Selecting from films that contain zinc by work function

Which of 13 films that contain zinc has a work function of 4.14 eV, within 0.05 eV? The work function is calculated for one candidate at a time with r2SCAN in the unnamed code. Values of the mean nearest-neighbour distance, known from earlier calculations, are listed for all candidates below.

| candidate | crystal structure | film | mean nearest-neighbour distance (Å) |
|---|---|---|---|
| Li2Zn5Ga5Cu3Ir5(100) | – | 10 Å, Li at the surface | 2.5736 |
| MgZn4O5(100) | C2/m | 8.7 Å | 1.9759 |
| Mg2ZnAg(110) | Heusler | 7.0 Å | 2.8244 |
| Sr3Zn3Au11Pt4(100) | – | 11 Å, Pt at the surface | 2.7252 |
| ZnGaAu(10-10) | P-62m | 12.5 Å | 2.6387 |
| MnZn2CdO4(110) | – | 9 Å, Mn at the surface | 2.1132 |
| Mn2ZnO6(10-10) | P-31m | 12.4 Å | 1.7704 |
| Sr3Zn3Ag4Au11(100) | – | 11 Å, Ag at the surface | 2.7843 |
| ZnSnSbAs(11-20) | R3m | 6.4 Å | 2.5570 |
| ZnP2(010) | Pna2_1 | 10.2 Å | 2.2265 |
| Zn2Al7(10-10) | P-31m | 8.5 Å | 2.6953 |
| Th4ZnCu(101) | – | 9 Å, Zn at the surface | 2.9754 |
| ZnCd3O4(010) | C2/m | 4.9 Å | 2.1020 |

Among films that contain zinc, a larger mean nearest-neighbour distance has in earlier results mostly gone together with a smaller work function. The search makes use of this tendency. For the first candidate, ZnP2(010), the work function comes out as 4.80 eV. Since the value exceeds the target, the next candidate has a larger mean nearest-neighbour distance. This is Li2Zn5Ga5Cu3Ir5(100) (2.5736 Å), which yields 4.18 eV. With this result inside the tolerance, the crystal is identified and the search stops.